**Pressure required for a given band gap in Se2C (P4_2/mnm)**

Calculations with LDA in GPAW 26.7.0 locate the pressure that brings the band gap of Se2C (P4_2/mnm) to 1.80 eV, within 0.06 eV. Structural relaxation preceded the calculations and was done with HSE06+D3. The runs are restricted to 0, 1, 2, 3 and 4 GPa.

A first calculation at 0 GPa yields 2.51 eV.

Since the result at the extreme setting was already too high, the search continues on the one remaining side with 2 GPa, which gives 1.81 eV. The target of 1.80 eV is thus met within the tolerance.